The aim here is to find the biaxial strain in the (0001) plane at which WMoTe2Se2 (P-6m2) has a band gap of 0.49 eV, within 0.01 eV. The band gap was calculated with r2SCAN+D3(BJ) in GPAW. Only the settings -0.75, 0, +0.75 and +1.5 % are accessible in these calculations.

At +0.75 %, the first calculation yields 0.32 eV.

This falls short of the target. A second run, at -0.75 %, is needed to see which way the value moves, and it gives 0.49 eV. This is within the tolerance, so the search is complete.